# Searching over pressure for a target density in InAuTeSe (P3m1)

The aim here is to find the pressure that gives InAuTeSe (P3m1) a density of 7.54 g/cm³, within 0.05 g/cm³. I ran the calculations with TPSS in VASP 6.6.1. Runs can be done at 0, 2, 4 and 6 GPa and at no other setting.

The search began at 6 GPa, with a result of 7.69 g/cm³.

At this point the result was too high. It is known that pressure raises the density, and that told me which side to search on. The next setting was 4 GPa, with a result of 7.44 g/cm³. No setting met the tolerance. The target of 7.54 g/cm³ lies between the results for 4 GPa and 6 GPa, which are neighbouring settings, but neither result is close enough. The closer of the two is 4 GPa, at 7.44 g/cm³. A straight line between the two results reaches the target at about 4.8 GPa.